At which biaxial strain in the (001) plane does the in-plane stress of ZnCoNiSn (P4mm) reach -1.6 GPa, within 0.3 GPa? Calculations with PET-OMat-S in UPET answer this. The search is limited to the settings -2.4, -1.2, +1.2 and +2.4 %, since runs are possible there and nowhere else.

A first run at -2.4 % gives -2.6 GPa. So far the result is too low. It is known that more stretching needs more tensile stress. This points to -1.2 % as the next setting, which gives -1.5 GPa. This result is close enough to the target, so no further run is needed. If one interpolates between the runs, exactly -1.6 GPa falls at about -1.31 %.